Locating a target mean nearest-neighbour distance for GaBP2 (P3m1) by varying the biaxial strain in the (11-20) plane

We seek the biaxial strain in the (11-20) plane at which GaBP2 (P3m1) attains a mean nearest-neighbour distance of 2.105 Å, within 0.002 Å, using LDA calculations in GPAW 26.7.0. Calculations are, however, available only at -1.6, -0.8, 0, +0.8 and +1.6 %, so the answer must be drawn from these settings alone.

We begin at -1.6 %, which gives 2.070 Å.

-0.8 % is the setting taken next. The reasoning is straightforward: the value is at present too low, and stretching a crystal usually moves its atoms apart. At -0.8 % the calculation gives 2.080 Å.

Since the previous step fell short, the setting is advanced to +0.8 %, where the result is 2.097 Å.

Taking the last two results to lie on a straight line gives an estimate of about +1.55 %, and the run is made at the nearest available setting, +1.6 %. It gives 2.106 Å.

As this is within the tolerance of the target, the search is complete, having required four runs in all.